We search 12 crystals of space group Fm-3m for one with a Debye temperature of 262.1 K to within 10.0 K. Candidates are calculated one after another using PET-OMat-S in UPET. The table below lists the mean nearest-neighbour distance of the candidates, as obtained in earlier calculations.

```json
[
  {"candidate": "Co7Ni", "mean nearest-neighbour distance (Å)": 2.484},
  {"candidate": "Cu7Rh", "mean nearest-neighbour distance (Å)": 2.584},
  {"candidate": "MnNi6Sn", "mean nearest-neighbour distance (Å)": 2.579},
  {"candidate": "SrCaRu2O6", "mean nearest-neighbour distance (Å)": 2.135},
  {"candidate": "Cu6Br3N", "mean nearest-neighbour distance (Å)": 2.228},
  {"candidate": "Cs2CuPbBr6", "mean nearest-neighbour distance (Å)": 2.920},
  {"candidate": "Rb2CuPbBr6", "mean nearest-neighbour distance (Å)": 2.899},
  {"candidate": "Ti6AgAu", "mean nearest-neighbour distance (Å)": 2.884},
  {"candidate": "Rb2WCl6", "mean nearest-neighbour distance (Å)": 2.671},
  {"candidate": "K2CuPbBr6", "mean nearest-neighbour distance (Å)": 2.887},
  {"candidate": "MgMnF6", "mean nearest-neighbour distance (Å)": 1.855},
  {"candidate": "Sr2FeOsO6", "mean nearest-neighbour distance (Å)": 2.139}
]
```

The choice of the next candidate follows a tendency seen in earlier results for crystals of space group Fm-3m, where a larger mean nearest-neighbour distance mostly goes with a lower Debye temperature. The search begins with SrCaRu2O6. Its Debye temperature is 446.2 K. The value exceeds the target, so we turn to a larger mean nearest-neighbour distance and calculate MnNi6Sn (2.579 Å), which yields 420.2 K. Since the result is too high, the next candidate should have a larger mean nearest-neighbour distance. We choose Cs2CuPbBr6, with 2.920 Å, and obtain 125.5 K. A linear estimate from the last two results places the target near a mean nearest-neighbour distance of 2.762 Å. The closest remaining candidate is Rb2WCl6 (2.671 Å), which yields 128.8 K. Since the result is too low, the next candidate should have a smaller mean nearest-neighbour distance. We choose Cu7Rh, with 2.584 Å, and obtain 346.3 K. The search ends here without a match for the target of 262.1 K. The results obtained so far, read alongside the guiding rule, indicate that the wanted crystal should have a mean nearest-neighbour distance between 2.584 Å and 2.671 Å. No candidate that remains untried has a mean nearest-neighbour distance in this interval. Of the crystals computed, Cu7Rh came closest, with a value of 346.3 K.